Setting the density of ScBSe3 (I-4m2) by varying the biaxial strain in the (001) plane

Sought: the biaxial strain in the (001) plane that brings the density of ScBSe3 (I-4m2) to 4.58 g/cm³, within 0.02 g/cm³. Each run uses PBE in VASP. Only the settings -1.5, 0, +1.5 and +3 % are available for calculation, and no values in between can be run.

Starting at −1.5 %, the result is 4.80 g/cm³. It is known that stretching a crystal usually lowers its density. Because the current value is too high, the next run used 0 % and obtained 4.68 g/cm³. Drawing a straight line through the last two results puts the target near +1.2 %. The run at +1.5 %, the nearest setting, gives 4.57 g/cm³. This is within the tolerance. The search is complete after three runs.